An elastic constant C33 of 125.1 GPa, with a tolerance of 7.0 GPa, is to be found among 13 crystals that contain gallium. Each candidate is calculated separately with PBE in the unnamed plane-wave code. From earlier calculations, formation energy is available for every candidate and is given in the table below.

```
candidate           formation energy (eV/atom)
Ga3AsP2 (P3m1)                          -0.397
Al2GaInSb4 (P-4m2)                      -0.149
GaIn2Sb2N (P3m1)                         0.206
GaBPN (P3m1)                            -0.390
AlGa5As6 (R3)                           -0.363
GaInSe3 (P6_3/mmc)                      -0.376
GaInS3 (P6_3/mmc)                       -0.480
GaInAsP (R3m)                           -0.299
GaBSbAs (P3m1)                           0.224
YGaIn2O6 (R3)                           -2.064
ScGaAu2S4 (P-3m1)                       -0.810
GaInO3 (P6_3/mmc)                       -1.688
Ga2SbAs (R3m)                           -0.224
```

Previous results on crystals that contain gallium were used as a guide. For these, a higher formation energy has mostly been accompanied by a lower elastic constant C33.

A first calculation for AlGa5As6 yields 139.1 GPa. The value is too high. A candidate with a higher formation energy, GaInAsP at -0.299 eV/atom, was calculated next and yields 121.9 GPa. With the target of 125.1 GPa matched within tolerance, the search ends at this crystal after two runs.